## Finding the pressure at which HfMoO5 (Pmn2_1) reaches a target lattice parameter a

At which pressure does the lattice parameter a of HfMoO5 (Pmn2_1) reach 3.81 Å, within 0.01 Å? I answer this with PBE calculations in SIESTA. Available settings: 0, 2, 4 and 6 GPa. Calculations at other settings are not possible.

Starting at 0 GPa, I get 3.86 Å. So far the result is too high. Because pressure usually shortens the lattice parameters, the next run used 4 GPa. It gives 3.83 Å.

The linear estimate from the last two runs is about 6.7 GPa. I run the closest setting, 6 GPa, and get 3.81 Å. 6 GPa gives 3.81 Å, which is close enough to 3.81 Å. That completes the search in three runs.